Which of 12 films with (001) faces has an electron affinity of 4.9 eV, to within 0.1 eV, is determined by calculating one candidate after another with HSE06@PBE in GPAW 26.7.0. Structural relaxation was carried out with PBEsol before the calculations reported here.

The candidates are listed below together with their band gap, taken from earlier calculations.

| candidate | crystal structure | film | band gap (eV) |
|---|---|---|---|
| HfO2(001) | P2_1/c | 7.8 Å | 6.102 |
| SnS2(001) | Fd-3m | 10.4 Å | 1.788 |
| CsSrBr3(001) | Pnma | 8.1 Å | 5.297 |
| Si(001) | diamond | 9.5 Å, H-capped | 1.958 |
| LiAlO2(001) | P4_12_12 | 9.4 Å | 5.515 |
| SiO2(001) | P4_12_12 | 21.1 Å | 5.749 |
| CaSeO4(001) | I4_1/a | 5.8 Å | 5.660 |
| Pb2P2S7(001) | C2 | 21.8 Å | 2.793 |
| BaZrS3(001) | Pnma | 10.4 Å | 2.112 |
| AlHO2(001) | Pa-3 | 7.1 Å | 5.778 |
| C(001) | Ia-3 | 8.9 Å, H-capped | 3.237 |
| LiCl(001) | rock salt | 7.7 Å | 7.012 |

The choice of the next candidate was guided by earlier results for films with (001) faces, according to which the electron affinity mostly falls as the band gap rises.

The calculation for Pb2P2S7(001), chosen as the first candidate, gives 3.5 eV.

With the result below the target, SnS2(001) is selected next for its smaller band gap of 1.788 eV. This yields 4.8 eV.

As this value lies within the tolerance of the target, the search among the crystals was concluded with this candidate.